# Search over biaxial strain in the (010) plane for a chosen density of HfSi2SnO8 (P2)

The aim was to find the biaxial strain in the (010) plane at which the density of HfSi2SnO8 (P2) reached 5.96 g/cm³, within 0.01 g/cm³. This was determined by calculations with PBE in VASP 6.6.1. At no setting other than -1, 0, +1 and +2 % was a run possible.

The first run, at 0 %, gave 5.90 g/cm³. −1 % was tried next and gave 5.96 g/cm³. It had been chosen because the value was too low and because stretching a crystal usually lowers its density. The result lay within the tolerance around the target of 5.96 g/cm³, so no further run was made.